## Worked solution: matching the volume per atom of MgSe (zinc blende) by choice of biaxial strain in the (001) plane

Problem: at which biaxial strain in the (001) plane does the volume per atom of MgSe (zinc blende) reach 26.4 Å³, within 0.1 Å³? I answer this with PET-OMat-S calculations in UPET 0.3.1. Runs are only possible at -3, -1.5, 0, +1.5 and +3 %.

I start at 0 %, which gives 27.0 Å³.

The result is too high. I know that stretching a crystal usually gives it more volume, so the next setting is -1.5 %. It gives 26.7 Å³.

The straight line through the last two runs crosses the target at about -3.0 %. I therefore calculate at -3 %, the nearest setting, which yields 26.4 Å³.

With this I have met the target of 26.4 Å³ after three runs.